**Finding the biaxial strain in the (001) plane that gives Mo4Te5Se3 (Pm) a chosen strain normal to the plane**

We want to find the biaxial strain in the (001) plane at which Mo4Te5Se3 (Pm) has a strain normal to the plane of 1.3 %, give or take 0.2 %. To get there we run PBE+D3(BJ) calculations in VASP 6.6.1. Keep in mind that runs are possible only at -2, -1, +1 and +2 %, and at no other setting.

We begin at −2 %, which gives 2.6 %. The result is too high. It helps to recall that a crystal that is stretched in a plane usually gets thinner across it. Following that, we try −1 %, which gives 1.3 %. That is within the tolerance, and the search stops after two runs.